## Search over strain along a shortest lattice vector under uniaxial stress for a target density of states near the Fermi level of HfVTe2Se2 (single layer)

Target: a density of states near the Fermi level of 0.534 states/eV per atom (tolerance 0.004 states/eV per atom) for HfVTe2Se2 (single layer), to be reached by adjusting the strain along a shortest lattice vector under uniaxial stress. Method PBEsol, code VASP. Structure relaxation was done separately, with PBE, before these calculations. Calculations are limited to -2, -1, 0, +1 and +2 %.

Run 1, at −1 %: 0.517 states/eV per atom. The value is too low, and a single point gives no direction. A second run at +1 % gives 0.561 states/eV per atom. From the last two runs, a linear estimate gives roughly −0.2 %. The closest setting that can be used is 0 %. It yields 0.536 states/eV per atom. This matches the target within tolerance. Three runs in total.